Locating a given electron affinity among films with (11-20) faces that contain sulfur

This record addresses the following question: which of 10 films with (11-20) faces that contain sulfur has an electron affinity of 2.64 eV, within 0.08 eV? The electron affinity is calculated for one candidate at a time with PBE0@PBE in GPAW 26.7.0. All calculations start from structures previously relaxed with PBE.

Earlier calculations give the following values of band gap for the candidates.

| candidate | crystal structure | film | band gap (eV) |
|---|---|---|---|
| SrCaTeS(11-20) | R3m | 4.4 Å | 3.895 |
| La2SO2(11-20) | P-3m1 | 6.1 Å | 4.090 |
| Pb2SeS(11-20) | R-3m | 10.8 Å | 1.243 |
| ZnCd2SeS2(11-20) | P3m1 | 6.2 Å | 3.383 |
| SnPbTeS(11-20) | R3m | 4.4 Å | 2.417 |
| CdZnS2(11-20) | R3m | 6.0 Å | 3.731 |
| CdS(11-20) | wurtzite | 10.5 Å | 3.291 |
| Al2CS(11-20) | R3m | 8.6 Å | 2.106 |
| MgPbSeS(11-20) | R3m | 6.1 Å | 2.104 |
| Cd2TeS(11-20) | R3m | 6.7 Å | 2.909 |

Earlier results for films with (11-20) faces that contain sulfur show that those with a larger band gap mostly have a smaller electron affinity. This guides the choice of the next candidate. Calculated first, Pb2SeS(11-20) has an electron affinity of 3.93 eV. To bring the result down, a crystal with a larger band gap is chosen, namely Cd2TeS(11-20) at 2.909 eV, and it yields 3.53 eV. The value is above the target. Next comes a crystal with a larger band gap: SrCaTeS(11-20), at 3.895 eV. Its result is 1.78 eV. On a straight line through the last two points, the target corresponds to a band gap of approximately 3.410 eV. The nearest remaining crystal, ZnCd2SeS2(11-20) (3.383 eV), gives 3.50 eV. A straight line through the last two results puts the target at a band gap of about 3.639 eV. Of the remaining candidates, CdZnS2(11-20) comes nearest (3.731 eV) and gives 3.36 eV. After five runs, the search is complete and has not found the wanted crystal. The interval from 3.731 eV to 3.895 eV is where its band gap is expected to lie, judging by the results so far and the search rule, yet no remaining candidate falls inside it. The value closest to the aim of 2.64 eV was 3.36 eV, obtained for CdZnS2(11-20).